We look for a crystal among 15 crystals that contain indium whose volume per atom is 21.852 Å³, to within 0.800 Å³. Each candidate is calculated in turn, using PBEsol in VASP. The known mean atomic mass of each candidate is given in the following table.

| candidate | structure | mean atomic mass (u) |
|---|---|---|
| Zn2InCuSe4 | I-42m | 78.1 |
| In6SbAs4P | Cm | 95.1 |
| AlInGe | P6_3/mmc | 71.5 |
| AlIn2SbN2 | P3m1 | 67.7 |
| In3Ag3AuSb | Pmm2 | 123.3 |
| GaIn2TlSb4 | Pm | 123.8 |
| Al2InBSb4 | Pmm2 | 83.3 |
| InN | R3m | 64.4 |
| InAgSe2 | I-42d | 95.2 |
| AlIn6As3P4 | R3m | 76.0 |
| GaInN2 | P-6m2 | 53.1 |
| YIn3Si2 | P6/mmm | 81.6 |
| GaInBiSb | R3m | 128.8 |
| Al2GaInO6 | P-6m2 | 33.5 |
| In2BiSe4 | P4/nnc | 107.8 |

Within crystals that contain indium, the mean atomic masses and volumes per atom from earlier results mostly rise together. A higher mean atomic mass thus points to a larger volume per atom. This guides which candidate is tried next.

Candidate one is AlIn6As3P4. Its calculated volume per atom is 25.810 Å³. Too high, so we move to a lower mean atomic mass. The candidate is InN, at 64.4 u. The calculation yields 15.512 Å³. The target is estimated at a mean atomic mass of about 71.5 u by a straight line through the last two points, and AlInGe, with 71.5 u, is the closest remaining choice. It gives 22.046 Å³. The target is reached with AlInGe, at 22.046 Å³. This took three runs.